A longitudinal speed of sound of 4.622 km/s, to within 0.100 km/s, is the aim of a search among 15 crystals that contain phosphorus. Candidates are calculated one at a time with PET-OMat-S in UPET. Values of the volume per atom, obtained in earlier calculations, are given for each candidate in the following table.

| candidate | structure | volume per atom (Å³) |
|---|---|---|
| Ga2In3As3P2 | R3m | 26.1 |
| In7As6P | R3 | 29.2 |
| Ga6P5N | P31m | 19.1 |
| Al4As3P | P-43m | 22.8 |
| In3Sb2P | P3m1 | 33.1 |
| Ga5As4P | R3m | 23.2 |
| Al3AsP2 | I-4m2 | 21.7 |
| In4SbP2N | Pmm2 | 25.3 |
| GaIn4Sb2P3 | Imm2 | 29.0 |
| Li5MoP2N | P4/mmm | 12.5 |
| Ni2Sb2PCl | P2_1 | 18.3 |
| CaBe2AsP | C2/m | 17.0 |
| Hf3Ru3BiAsP | P-6 | 17.4 |
| AlGaInP3 | Pmm2 | 22.6 |
| GaBP2 | P-4m2 | 15.9 |

It is known from earlier results for crystals that contain phosphorus that the longitudinal speed of sound is mostly lower when the volume per atom is larger. The search is directed accordingly.

For Hf3Ru3BiAsP, taken first, the longitudinal speed of sound is found to be 4.350 km/s. As the value is too low, GaBP2 is calculated next, its volume per atom being smaller at 15.9 Å³. The result is 7.538 km/s. Linear estimation from the last two results gives a volume per atom of about 17.3 Å³. The nearest remaining candidate, CaBe2AsP (17.0 Å³), is calculated and gives 6.597 km/s. The search was stopped after three runs. A volume per atom between 17.0 Å³ and 17.4 Å³ is indicated for the wanted crystal, but none of the remaining candidates lies in that interval. The nearest value, 4.350 km/s, was found for Hf3Ru3BiAsP.